Sought: the biaxial strain in the (0001) plane that gives WS2 (P6_3/mmc) a maximum zone-centre phonon frequency without LO shift of 443.37 cm⁻¹ ± 1.00 cm⁻¹. Method: PBE+D3(BJ). Program: VASP. Calculations are available only at -2.4, -1.2, 0, +1.2 and +2.4 %.

Starting at 0 %, the value obtained is 438.19 cm⁻¹.

The result lies below the target. To find out which way the value moves, a run at −1.2 % is made, giving 443.39 cm⁻¹.

This is within the tolerance of the target, and the search ends.